I look among 10 crystals that contain aluminium for one with a band gap of 1.409 eV, within 0.200 eV. Each candidate is calculated separately with WC in GPAW. I took crystal structures that had already been relaxed with PBEsol.

I list the known mean atomic mass for each candidate here.

| candidate | structure | mean atomic mass (u) |
|---|---|---|
| AlCuRu | I4mm | 64 |
| AlIn2As2P | P3m1 | 73 |
| TiAl8Pt3 | C222 | 71 |
| Al3AsN2 | P3m1 | 31 |
| AlGa2N3 | I-4m2 | 35 |
| AlBAs2 | P3m1 | 47 |
| Al2Ga3AsP4 | Cm | 46 |
| Al2GaP3 | P3m1 | 36 |
| YAlO3 | R32 | 33 |
| ScAlO3 | C2/m | 24 |

For crystals that contain aluminium, a higher mean atomic mass has mostly gone with a smaller band gap in earlier results, and this guides my choice.

Starting with AlGa2N3, I find 2.492 eV.

Since the value is too high, I move to Al2Ga3AsP4, whose mean atomic mass is higher at 46 u. The result is 1.348 eV.

This is the crystal I was after, which ends the search.